A target estimated Vickers hardness among crystals that contain arsenic

One at a time, 12 crystals that contain arsenic are calculated with MACE-MPA-0 in MACE until one shows an estimated Vickers hardness of 5.1 GPa, within 0.1 GPa.

The formation energy of each candidate is known from earlier calculations and is listed below.

| candidate | structure | formation energy (eV/atom) |
|---|---|---|
| In4Sb3As | P-43m | -0.141 |
| Al4Ga2As5P | P3m1 | -0.460 |
| Al3In3As2N4 | P3m1 | -0.284 |
| Al2Ga4SbAs5 | P3m1 | -0.347 |
| GaIn2As3 | Cm | -0.264 |
| Al5GaAs5P | Cm | -0.484 |
| In3AsP2 | P3m1 | -0.232 |
| AlGa2SbAs2 | Pm | -0.297 |
| Al3In2As4P | Imm2 | -0.386 |
| Al3AsPN | P3m1 | -0.572 |
| In6SbAs5 | P3m1 | -0.213 |
| In7As6P | R3m | -0.242 |

For crystals that contain arsenic, earlier results indicate that the estimated Vickers hardness is mostly lower where the formation energy is higher. The search uses this as a guide.

1. The search starts with Al5GaAs5P, which gives 5.5 GPa.
2. With the result above the target, Al4Ga2As5P is chosen for its higher formation energy of -0.460 eV/atom. It gives 5.2 GPa.

Since this is within the tolerance of the target value, this crystal is the one that was looked for, found after two runs.